Here is how I found the pressure at which In2CuSn (C2/m) has a density of 8.05 g/cm³, to within 0.01 g/cm³. All runs were done with PBEsol in GPAW 26.7.0. Bear in mind that the calculations can be set up at 0, 0.5, 1, 1.5 and 2 GPa and at no other settings.

My starting point was 0 GPa, and the result there was 7.85 g/cm³. The value so far was too low, and since pressure raises the density, the next setting had to lie on the side that corrects this. I chose 0.5 GPa, which gave 7.92 g/cm³. The last two runs, joined by a straight line, point to about 1.43 GPa. I ran the nearest setting available, 1.5 GPa, which came out at 8.04 g/cm³. Since this lies within the tolerance, the search was complete after three runs.